Searching among crystals of four elements for a given formation energy

The goal is a formation energy of -0.543 eV/atom, to within 0.100 eV/atom, among 14 crystals of four elements. Candidates are calculated one after another with PBEsol in VASP 6.6.1.

The volume per atom of each candidate is known from earlier calculations:

| candidate | structure | volume per atom (Å³) |
|---|---|---|
| Mg3HgTe3S | Pmm2 | 30.885 |
| KLaSn2O6 | I-42m | 13.241 |
| NaSbTeSe | P3m1 | 33.538 |
| HfTi2RuO8 | C2/m | 10.884 |
| Ti2SnPbO6 | Pmm2 | 19.295 |
| NbVIr2O8 | Immm | 10.704 |
| KHf2BiO6 | Amm2 | 13.920 |
| MgCd3HgS5 | R3m | 24.515 |
| ScFe2BiO6 | C2/m | 10.425 |
| InCuAgAu | P3m1 | 16.867 |
| ZrTiGe2O6 | R3m | 13.109 |
| Ca6TeCN2 | P4/mmm | 20.419 |
| NaIn2AgSe4 | I-4 | 28.747 |
| BiP3Te4Se2 | Imm2 | 24.389 |

Earlier results for crystals of four elements show that those with a larger volume per atom mostly have a higher formation energy. This guides the choice of candidates.

First run: ZrTiGe2O6, giving -2.411 eV/atom.

Below the target. Next is NaIn2AgSe4, whose volume per atom is larger at 28.747 Å³, with a result of -0.558 eV/atom.

This crystal matches the target value -0.543 eV/atom, so the search stops after two runs.